**Screening point defects in crystals that contain silicon for a target substitution energy**

To find a substitution energy of 4.402 eV within 0.200 eV among 11 point defects in crystals that contain silicon, candidates are calculated one at a time with SevenNet-l3i5 in SevenNet 0.13.0. Values of change in volume per atom for all candidates, taken from earlier calculations, are as follows.

\begin{tabular}{lrrr}
\hline
candidate & crystal structure & defect & change in volume (\%) \\
\hline
Si4GeSn3 & Cm & Bi-doped, cell of 32 atoms & 2.6 \\
SiGe11 & P3m1 & Tl-doped, cell of 48 atoms & 1.5 \\
Si5Ge2 & R3m & Ga-doped, cell of 42 atoms & 0.7 \\
Si7Sn & I-42m & Sb-doped, cell of 32 atoms & -0.2 \\
ZnAg2SiO4 & Pc & Au-doped, cell of 32 atoms & 2.2 \\
ScCuSi & P-62m & Ta-doped, cell of 27 atoms & -1.5 \\
Ta2Si & antifluorite & P-doped, cell of 24 atoms & -0.8 \\
Si2GeN4 & Imma & S-doped, cell of 28 atoms & 5.1 \\
ZrHfSi2S2 & P4mm & Sn-doped, cell of 24 atoms & 2.7 \\
Si & diamond & B-doped, cell of 32 atoms & -2.9 \\
ZrHfSi2O8 & I-4 & Cl-doped, cell of 24 atoms & 4.7 \\
\hline
\end{tabular}

Since earlier results for point defects in crystals that contain silicon show that a larger change in volume per atom mostly goes with a higher substitution energy, the choice follows this trend. We start with B-doped Si, whose substitution energy comes out as 0.172 eV. The value falls short of the target, so Sn-doped ZrHfSi2S2, with a larger change in volume per atom of 2.7 %, comes next and gives 4.055 eV. This is too low, so a crystal with a larger change in volume per atom follows: Cl-doped ZrHfSi2O8 (4.7 %), which gives 4.404 eV. This is the crystal sought, and the search ends.